Which of 9 crystals of space group C2 that contain carbon has a bulk modulus of 45.35 GPa, within 9.00 GPa? We calculate the bulk modulus with PET-OMAD-S in UPET 0.3.1, one candidate at a time. Earlier calculations supply the formation energies listed here for all candidates.

```
candidate   formation energy (eV/atom)
Si6GeSn4C                       0.2504
TaNbC2                         -0.6633
Zr2HfCN2                       -1.6878
Ge4Sn5PbC2                      0.5049
Ti3MoSi2C6                      0.0293
Si8Ge2SnC                       0.1504
Ge4SnPb5C2                      0.7281
Si3GeSnC3                       0.2405
NbW2CN2                        -0.6295
```

For crystals of space group C2 that contain carbon, earlier results link a higher formation energy to a lower bulk modulus in most cases. The search uses this to pick candidates.

1. The first candidate is Ti3MoSi2C6, with a bulk modulus of 187.06 GPa.
2. The result exceeds the target. We move to a higher formation energy and pick Ge4SnPb5C2 (0.7281 eV/atom), which gives 50.58 GPa.

This crystal meets the target of 45.35 GPa. The search ends after two runs.